## Mean nearest-neighbour distance among crystals of space group P3m1

Using rev-vdW-DF2 in Quantum ESPRESSO 7.5, the mean nearest-neighbour distance of 11 crystals of space group P3m1 is calculated one candidate at a time until one lies within 0.0400 Å of 2.3989 Å. The table below gives the known mean atomic mass of every candidate.

| candidate | mean atomic mass (u) |
|---|---|
| Ga3B3AsN5 | 32.2 |
| GePb6C5 | 114.7 |
| Si6GePb2C7 | 46.2 |
| Zn3In2S6 | 56.2 |
| Si2Ge3C3 | 38.8 |
| AlB5P2N4 | 16.6 |
| WMo3Te4S4 | 92.5 |
| In3GeSbSe7 | 91.0 |
| CdGe2SnO5 | 50.7 |
| AlAuBi2Se5 | 115.2 |
| Ti2TeSe2S | 68.9 |

Since earlier results for crystals of space group P3m1 mostly pair a higher mean atomic mass with a larger mean nearest-neighbour distance, the candidates are chosen accordingly.

Starting with Ga3B3AsN5, the result is 1.7288 Å.

Being below the target, this calls for a higher mean atomic mass. In3GeSbSe7, at 91.0 u, gives 2.7541 Å.

Joining the last two results by a straight line gives about 70.6 u as the mean atomic mass for the target. Ti2TeSe2S, with 68.9 u, is nearest among those left and gives 2.5615 Å.

From a straight line through the two latest results, the target corresponds to a mean atomic mass of roughly 50.2 u. Among the remaining crystals, CdGe2SnO5 (50.7 u) is closest. Its result is 2.1138 Å.

A straight line through the last two results puts the target at a mean atomic mass of about 62.3 u. Of the remaining candidates, Zn3In2S6 comes nearest (56.2 u) and gives 2.3845 Å.

This crystal meets the target of 2.3989 Å within the tolerance, and the search stops.